### Selecting from crystals of space group R-3m that contain nitrogen by band gap

Among 9 crystals of space group R-3m that contain nitrogen, we look for one with a band gap of 3.82 eV, within 0.10 eV. Each candidate is calculated in turn, using PW91 in GPAW 26.7.0. The crystal structures had been relaxed beforehand with a different method, PBE.

We already have the mean atomic mass for all candidates. These values are listed here.

| candidate | mean atomic mass (u) |
|---|---|
| ZrNbN2 | 53.04 |
| Li4IN | 28.11 |
| MgSnN2 | 42.76 |
| NbMoN2 | 54.22 |
| CaCN2 | 20.03 |
| Ba2N | 96.22 |
| SiGe5N8 | 35.95 |
| MgCN2 | 16.08 |
| ScGaN2 | 35.67 |

We choose with a rule drawn from earlier results for crystals of space group R-3m that contain nitrogen: a higher mean atomic mass mostly means a smaller band gap.

We start with Ba2N, whose band gap comes out as 0.00 eV. The result lies below the target. We therefore move to SiGe5N8, with a lower mean atomic mass of 35.95 u, and obtain 2.11 eV. Too low. The next candidate, MgCN2, has a lower mean atomic mass (16.08 u) and gives 3.80 eV. The search is therefore over: this crystal meets the requirement.